Here is a search problem. For AlGa2InO6 (Cm), at which biaxial strain in the (001) plane does the band gap come to 4.03 eV within 0.01 eV? The runs use HSE06@PBE in GPAW 26.7.0. The structures used here were relaxed beforehand with PBEsol. For this exercise, a calculation can be done at 0, +0.5, +1 and +1.5 %, but not in between or beyond these values.

As a starting point we take 0 %, which gives 4.07 eV. We began at one end of the range and got a value above the target. The search can only continue in one direction now. Trying +1 % gives 3.99 eV. A straight line through the last two runs reaches the target at about +0.50 %. The nearest available setting is +0.5 %, and it gives 4.03 eV. The result falls within the tolerance, so the search is finished after three runs.

All of the runs so far are collected in the following table, listed in the order they were made.

| strain (%) | band gap (eV) |
|---|---|
| 0 | 4.07 |
| 1 | 3.99 |
| 0.5 | 4.03 |